At which biaxial strain in the (001) plane does the density of LaNbO4 (I4_1/a) reach 5.74 g/cm³, within 0.02 g/cm³? MACE-MPA-0 calculations in MACE 0.3.16 answer this. The accessible settings are limited to -3, -1.5, 0, +1.5 and +3 %.

A first calculation at 0 % returns 5.64 g/cm³.

So far the result is too low. Because stretching a crystal usually lowers its density, the search moves to -1.5 %. The result there is 5.73 g/cm³.

This matches the target within the tolerance. The search ends here, after two runs.